A crystal with the wanted effective hole mass among crystals of space group P2/m

Among 11 crystals of space group P2/m, I'm looking for one whose effective hole mass comes to 2.051 mₑ, within 0.070 mₑ. Method: r2SCAN in the unnamed code, one candidate per run. For each candidate, the minimum direct gap from earlier calculations is as follows.

| candidate | minimum direct gap (eV) |
|---|---|
| MgSnPb2Te4 | 0.606 |
| La4N3F3 | 1.496 |
| NaScZn4P4 | 0.453 |
| Si3GeO8 | 4.887 |
| ZrHf3O8 | 4.335 |
| Mg3Zn3N4 | 1.334 |
| Sc5InN6 | 0.913 |
| ZrSi3O8 | 1.752 |
| ZrTi3O8 | 2.400 |
| TiSi3O8 | 1.589 |
| Si3SnO8 | 3.948 |

Earlier results for crystals of space group P2/m show that those with a larger minimum direct gap mostly have a larger effective hole mass as well. That guides which candidate to try. Candidate 1 is NaScZn4P4, with an effective hole mass of 0.231 mₑ. The result is below the target, so the next candidate should have a larger minimum direct gap. ZrHf3O8 has 4.335 eV and comes out at 2.033 mₑ. This result fits, so this crystal is the answer and the search ends.